## Screening of crystals that contain niobium for a target formation energy

Calculations with PBEsol in GPAW were run one candidate at a time to find which of 11 crystals that contain niobium gives a formation energy of -1.385 eV/atom within 0.040 eV/atom.

The volume per atom of each candidate was already known from earlier calculations and is listed below.

| candidate | structure | volume per atom (Å³) |
|---|---|---|
| TaNbAl4Ni2 | Cm | 14.444 |
| Hf2Ta2NbC5 | Imm2 | 11.464 |
| Nb3Si | Cu3Au type | 16.296 |
| Li2TaNbSe6 | P4/m | 22.291 |
| TaNb4N5 | P-6m2 | 10.607 |
| Ta5NbN6 | P-62m | 11.227 |
| TaNb3AsP3 | Pmm2 | 15.919 |
| SrNbO3 | R-3c | 12.868 |
| TiNbAl2 | Amm2 | 16.106 |
| ZrNb2IrSi4 | Pm | 15.240 |
| HfNbN2 | Pmm2 | 11.145 |

For crystals that contain niobium, earlier results indicated that the formation energy was mostly higher where the volume per atom was larger. The search made use of this. ZrNb2IrSi4 was calculated first. Its formation energy came out at -0.604 eV/atom. To bring the value down, a smaller volume per atom was needed. Hf2Ta2NbC5, at 11.464 Å³, was calculated and returned -0.814 eV/atom. Since the value exceeded the target, TaNb4N5 was chosen for its smaller volume per atom of 10.607 Å³. The result was -1.358 eV/atom. This crystal fulfilled the target, -1.385 eV/atom, and the search ended after three runs.